# Setting the minimum direct gap of Ba2CuO2F (R-3m) by biaxial strain in the (0001) plane

The aim is the biaxial strain in the (0001) plane at which the minimum direct gap of Ba2CuO2F (R-3m) comes to 2.430 eV, within 0.008 eV. The runs use r2SCAN+D3(BJ)-ATM in the unnamed plane-wave code. Only the settings -1, 0, +1 and +2 % can be computed.

Starting at 0 %, the value is 2.532 eV. One run cannot show the direction for a value above the target. A run at -1 % is added and gives 2.596 eV. A straight line through the two latest results meets the target near +1.6 %, so the next run uses +2 % and gives 2.428 eV. The value falls within the tolerance, and no further runs are needed.